We want the share of In replaced by Sc at which NaInS2 (R-3m) has an entropy at 298 K of 29.9 J/(K·mol of atoms). A deviation of up to 0.2 J/(K·mol of atoms) is acceptable. The calculations use PBEsol in VASP. Only the settings 0, 33.3, 66.7 and 100 % are open to us.

We begin at 0 %. The result is 32.4 J/(K·mol of atoms). The search starts at the edge of the range of settings. That first value is already too high. So every remaining candidate lies on one side. Next comes 33.3 %. The result is 31.4 J/(K·mol of atoms). The value moved toward the target but did not reach it. We continue to 66.7 %, which gives 29.8 J/(K·mol of atoms). This meets the target within the tolerance. The search took three runs. Interpolation gives about 64.6 % as the setting for exactly 29.9 J/(K·mol of atoms).